This search goes through 11 crystals of space group P4mm one at a time, calculating the longitudinal speed of sound with PET-MAD-S 1.6 in UPET 0.3.1, until one reaches 4.42 km/s within 0.10 km/s.

The mean nearest-neighbour distance of each candidate is known from earlier calculations:

| candidate | mean nearest-neighbour distance (Å) |
|---|---|
| Ca4SnBi | 3.2018 |
| Na2Mg2CS | 2.4623 |
| Pb2BrClF2 | 2.7391 |
| WMoSi2Ge2 | 2.6132 |
| MgZrInRu | 2.8244 |
| Cs2Na2PBr | 3.1612 |
| Nb2W2CN | 2.1482 |
| Rb2Na2PBr | 3.0760 |
| Ta2NbRu4W | 2.7075 |
| PtRhIr2 | 2.6994 |
| K2Na2PBr | 2.9918 |

For crystals of space group P4mm, earlier data show a lower longitudinal speed of sound mostly accompanying a larger mean nearest-neighbour distance. That trend informs which candidate comes next.

First up is Rb2Na2PBr, which gives 3.24 km/s.

Too low. Moving to a smaller mean nearest-neighbour distance, we try Pb2BrClF2 (2.7391 Å), which gives 3.09 km/s.

Pb2BrClF2 does not follow the rule of thumb: its result is further from the target. Mean nearest-neighbour distance alone is not enough to guide the choice, and we go on. As the result is below the target, the next candidate should have a smaller mean nearest-neighbour distance. WMoSi2Ge2, at 2.6132 Å, comes out at 6.44 km/s.

By a linear estimate the target sits at a mean nearest-neighbour distance of about 2.6891 Å, so the next candidate is PtRhIr2, with 2.6994 Å, the nearest of those left. Result: 4.79 km/s.

On a straight line through the last two results, the target would lie at a mean nearest-neighbour distance of roughly 2.7187 Å. Among the remaining candidates Ta2NbRu4W comes closest, with 2.7075 Å. It gives 4.45 km/s.

This crystal is the one sought, and the search ends.